### Finding the biaxial strain in the (0001) plane at which Al3P2N (P3m1) reaches a given strain normal to the plane

Using PBE in VASP, we search for the biaxial strain in the (0001) plane at which the strain normal to the plane of Al3P2N (P3m1) lies within 0.1 % of −1.4 %. Only the settings -3, -1.5, +1.5 and +3 % are open to calculation, so the search proceeds over this list alone.

The first run, at +1.5 %, gives −0.7 %.

So far the value is too high. Since a crystal that is stretched in a plane usually gets thinner across it, the next setting should lie on the side that corrects this, and we therefore try +3 %, which gives −1.4 %.

That is close enough to −1.4 % to meet the tolerance, and the search is therefore finished.